## MgZnSeS (P3m1): finding the pressure that gives a target mean nearest-neighbour distance

The aim was a mean nearest-neighbour distance of 2.42 Å for MgZnSeS (P3m1), within 0.01 Å, by varying the pressure. Calculations used SevenNet-0 in SevenNet. Only 0, 1.5, 3 and 6 GPa are available as settings for the runs.

We started at 0 GPa. This gives 2.44 Å. It is known that pressure usually brings the atoms closer together. The result so far was too high, so the next setting was 1.5 GPa. This gave 2.42 Å. This meets the target within the tolerance. The search required two runs.